The aim was to identify which of 14 crystals of space group Cm had a longitudinal speed of sound of 4.245 km/s within 0.100 km/s. Candidates were calculated one after the other with PET-OMat-S in UPET 0.3.1.

The table below gives the known mean atomic mass of each candidate.

```
candidate     mean atomic mass (u)
Ir3TeSe5                    122.12
Mn2ZnCd3O6                   50.71
NaGaHg2Se3S                  95.36
Hf2TaNbWC5                   87.47
Cd4Te2SeS                   101.98
YSc2InN4                     43.71
Al3GaIn2P6                   47.18
Al8GaInAs10                  57.48
Al2Ga3InAs5P                 65.29
ScAl2In3N6                   43.95
Ta5Nb5Ge6                   112.82
AlCuAg2                      76.57
TaWMo3                      130.53
In4SbAsP2                    89.74
```

Candidates were chosen according to earlier findings for crystals of space group Cm, in which a higher mean atomic mass mostly accompanied a lower longitudinal speed of sound.

For In4SbAsP2, calculated first, the longitudinal speed of sound came out as 4.006 km/s.

As the result was too low, AlCuAg2 followed, with a lower mean atomic mass of 76.57 u. It gave 4.218 km/s.

This crystal was therefore identified as the one sought, and the search ended after two runs.